We want the strain normal to the plane of NiWO4 (P2/c) to be -1.06 %, within 0.10 %. The question is which biaxial strain in the (001) plane gives this. Calculations with PBE in VASP 6.6.1 answer it. The allowed settings are -1.5, -0.75, +0.75 and +1.5 %. We cannot run a calculation at any other setting.

The first setting is -1.5 %. The value there is 1.13 %. The value so far is too high. We know that a crystal that is stretched in a plane usually gets thinner across it. So the next setting is -0.75 %, on the side this points to. It gives 0.56 %.

A linear estimate from the last two runs gives about +1.38 %. The nearest available setting is +1.5 %. There we get -1.05 %. This meets the target of -1.06 % within the tolerance. The search took three runs.